### Finding a wanted ionisation energy among films that contain cadmium

This section looks for an ionisation energy of 6.4 eV among 14 films that contain cadmium, with a tolerance of 0.1 eV. Calculations use HSE06@PBE in GPAW and are done one by one. Structures were taken from an earlier relaxation with PBE.

The band gap of each candidate is known from earlier calculations:

| candidate | crystal structure | film | band gap (eV) |
|---|---|---|---|
| Cd3Te2S(100) | I-4m2 | 6.8 Å | 1.86 |
| Zn3CdHg2Se6(010) | Cm | 12.7 Å | 1.63 |
| CdSe(10-10) | wurtzite | 3.8 Å | 2.47 |
| Cd3TeSe2(110) | – | 13 Å, Te at the surface | 1.54 |
| CdAs(001) | Pbca | 4.1 Å | 1.57 |
| Cd2SeS(11-20) | R3m | 8.6 Å | 2.26 |
| MgCd2SeS2(11-20) | P3m1 | 4.2 Å | 3.30 |
| CdPbTeS(11-20) | R3m | 8.5 Å | 2.41 |
| Cd2HgTe3(100) | I-4m2 | 9.4 Å | 1.64 |
| MgCdS2(001) | – | 10 Å, Cd at the surface | 1.16 |
| ZnCd2Te3(11-20) | P3m1 | 9.2 Å | 2.12 |
| CdHgS2(11-20) | P3m1 | 8.4 Å | 2.15 |
| Cd2TeSe(11-20) | P3m1 | 6.8 Å | 2.32 |
| ZnCdSe2(11-20) | P3m1 | 6.3 Å | 2.70 |

For films that contain cadmium, a larger band gap mostly goes with a higher ionisation energy. The choice of candidate follows this.

Cd2TeSe(11-20) is calculated first. The ionisation energy is 6.1 eV.

To bring the value up, a crystal with a larger band gap is chosen. This is CdSe(10-10) (2.47 eV), which gives 6.2 eV.

Linear estimate: a band gap of about 2.77 eV. Nearest candidate left: ZnCdSe2(11-20), with 2.70 eV. Result: 6.5 eV.

This crystal matches the target. No further candidates are needed.